One at a time, 15 crystals that contain gallium are calculated with PBEsol in SIESTA 5.4.2 until one reaches a band gap of 1.228 eV, within 0.100 eV. The geometries used here were relaxed with PBE in an earlier step.

Each candidate's mean atomic mass is known in advance and listed below.

| candidate | structure | mean atomic mass (u) |
|---|---|---|
| GaInP2 | Cm | 61.6 |
| YGa5N6 | P3m1 | 43.5 |
| ScGa3Ge2S8 | C222 | 46.8 |
| Al3GaAs3P | R3m | 50.8 |
| LuGaO3 | P6_3/mmc | 58.5 |
| AlGaWO6 | P-42_1m | 41.8 |
| Al2Ga2AsN3 | P3m1 | 38.8 |
| Ga2Au | I4/mcm | 112.1 |
| GaInSbAs | P3m1 | 95.3 |
| ScGaN2 | R3m | 35.7 |
| Ga5InN6 | R3 | 45.6 |
| Al2GaInSb2As2 | Pm | 79.0 |
| GaHO2 | Pnma | 25.7 |
| Ga4PN3 | P-43m | 44.0 |
| Ga2SiO5 | Pnma | 30.9 |

The choice draws on earlier results for crystals that contain gallium: there, a higher mean atomic mass usually comes with a smaller band gap.

The first candidate is GaHO2, with a band gap of 3.142 eV. Above the target. Next is GaInP2, whose mean atomic mass is higher at 61.6 u, giving 0.735 eV. A linear estimate gives a mean atomic mass of about 54.2 u for the target. Among those left, Al3GaAs3P with 50.8 u is closest, and its value is 1.282 eV. That matches the target of 1.228 eV, so this is the crystal sought. The search ends after three runs.